This search covers 8 crystals of space group P4/mmm. The target is a density of 11.7 g/cm³, within 0.3 g/cm³, and each candidate gets its own PBEsol run in VASP. The mean atomic mass of each candidate is already known:

| candidate | mean atomic mass (u) |
|---|---|
| HfGeN2 | 70 |
| ScAl2In | 53 |
| Sr2NbAlO6 | 39 |
| TaCo6Mo | 79 |
| Na4MnSN2 | 26 |
| Rb2LuTlCl6 | 76 |
| ZnAgH2 | 44 |
| Ba2HfPbO6 | 76 |

Among crystals of space group P4/mmm, mean atomic mass and density mostly rise together: a higher mean atomic mass tends to mean a higher density. This guides our choice.

The search begins with Na4MnSN2. The result is 2.8 g/cm³.

Below target. TaCo6Mo has a higher mean atomic mass, 79 u, and gives 11.6 g/cm³.

This is the crystal we wanted. We stop here.